### Screening crystals that contain aluminium for a chosen effective electron mass

Among 9 crystals that contain aluminium, we seek one whose effective electron mass is 0.40 mₑ, to within 0.02 mₑ. Each candidate is calculated in turn with revPBE, using GPAW 26.7.0. All structures entered the calculations in the form obtained from an earlier relaxation with PBEsol.

For each candidate, the band gap has already been calculated. The table gives these values.

```
candidate    structure  band gap (eV)
Al4GaIn7N12       P3m1            0.5
Al4GaInN6           Cm            2.4
AlPO4              I-4            6.0
Al2InN3             Cc            2.1
LuYAl2O6         P-3m1            3.7
TaNbAl2S8           C2            1.5
YAl4GaN6            Cm            2.8
AlGa2SbP2         Imm2            0.9
AlGaSbP           Pmm2            0.4
```

Earlier results for crystals that contain aluminium show that those with a larger band gap mostly have a larger effective electron mass as well. This guides the choice of the next candidate. We begin with AlGa2SbP2, for which the calculation gives 0.17 mₑ. The value lies below the target, which points to a crystal with a larger band gap. For YAl4GaN6, with 2.8 eV, the result is 0.27 mₑ. Too low a value calls for a larger band gap. The next candidate is LuYAl2O6, at 3.7 eV, and it yields 0.40 mₑ. The value is within the tolerance of the target, and this crystal is the one sought.